Which of 10 crystals that contain lithium reaches a formation energy of -0.696 eV/atom, within 0.080 eV/atom? To answer this, I computed the formation energy of one candidate at a time with PBEsol in VASP 6.6.1.

Table 1 lists the volume per atom of each candidate, taken from earlier calculations.

| candidate | structure | volume per atom (Å³) |
|---|---|---|
| LiBePS4 | I-4 | 18.674 |
| LiAlPF | P6_3mc | 13.300 |
| CsLiPb2Br6 | P4/mmm | 40.090 |
| BaLi3GaTe4 | P-43m | 32.584 |
| Li2CdPb | Heusler | 19.097 |
| LiInSi2O6 | C2/c | 11.339 |
| Li2FeSe3 | Cmc2_1 | 21.310 |
| Li5AsO | F-43m | 14.977 |
| Li4H8I3ClO4 | Pm | 13.843 |
| Li4Zr2SiGeO10 | P-4m2 | 11.204 |

Within crystals that contain lithium, earlier calculations show that the formation energy mostly rises together with the volume per atom, such that a larger volume per atom means a higher formation energy. The search followed this trend. I started the search with Li5AsO, whose formation energy came out as -0.850 eV/atom. This is too low, so I turned to a crystal with a larger volume per atom: LiBePS4, whose volume per atom is 18.674 Å³. It gave -0.751 eV/atom. This agrees with -0.696 eV/atom within the tolerance, so no further candidates needed to be examined.